# Finding the pressure that gives CaCO3 (Ama2) a chosen maximum zone-centre phonon frequency without LO shift

Let us ask at what pressure the maximum zone-centre phonon frequency without LO shift of CaCO3 (Ama2) equals 1581.3 cm⁻¹, allowing a tolerance of 4.0 cm⁻¹. The answer comes from calculations with PBE, made in VASP. Only a discrete set of settings can be examined here, namely 0, 2.5, 5 and 10 GPa.

The search starts at 0 GPa, where the calculation gives 1509.4 cm⁻¹.

The first run used a setting at one end of the available range, and its value came out too low. Only the settings on one side of it therefore remain, and the next is 2.5 GPa, which gives 1530.7 cm⁻¹.

A straight line through the last two runs reaches the target at about 8.4 GPa. The nearest setting available is 10 GPa, which gives 1582.8 cm⁻¹.

The run at 10 GPa, giving 1582.8 cm⁻¹, meets the target of 1581.3 cm⁻¹. In all, three runs were needed.

It is useful to see the whole sequence at once, and the table below gives each run in the order in which it was made.

\begin{tabular}{lr}
\hline
pressure (GPa) & max. phonon at Γ, no LO shift (cm⁻¹) \\
\hline
0 & 1509.4 \\
2.5 & 1530.7 \\
10 & 1582.8 \\
\hline
\end{tabular}